This page records a search among 13 crystals that contain boron for a mean nearest-neighbour distance of 2.085 Å, with a tolerance of 0.020 Å. Each candidate is calculated in turn with PBE+D3(BJ) in the unnamed code.

Below, each candidate is listed with its known mean atomic mass.

```
candidate,mean atomic mass (u)
B5Sb3N8 (P3m1),33.2
BP (Fmm2),20.9
Al4B4As3PN4 (P-6m2),28.9
AlBAs2 (Amm2),46.9
AlB3PN3 (Pmm2),16.6
AlBPN (P-6m2),20.7
Al3B5P8 (Pm),23.9
GaB3P2N2 (Cm),24.0
Al3B5P8 (P3m1),23.9
AlB2N3 (P-6m2),15.1
InB5N6 (P3m1),21.1
AlBP2 (P-6m2),24.9
Al3B5Sb8 (P3m1),69.3
```

In earlier work on crystals that contain boron, the mean nearest-neighbour distance has generally been larger where the mean atomic mass is higher, so we pick candidates with that in mind.

The search begins with Al3B5P8 (P3m1), giving 2.039 Å.

The result is too low. Choosing a higher mean atomic mass, we take Al4B4As3PN4, whose mean atomic mass is 28.9 u, and get 1.850 Å.

Contrary to the rule of thumb, Al4B4As3PN4 takes us further from the target. The mean atomic mass evidently does not decide everything, and we carry on. Since the value is too low, a crystal with a higher mean atomic mass comes next. That is AlBAs2, at 46.9 u, and it yields 2.081 Å.

This crystal is the one sought, which ends the search after three runs.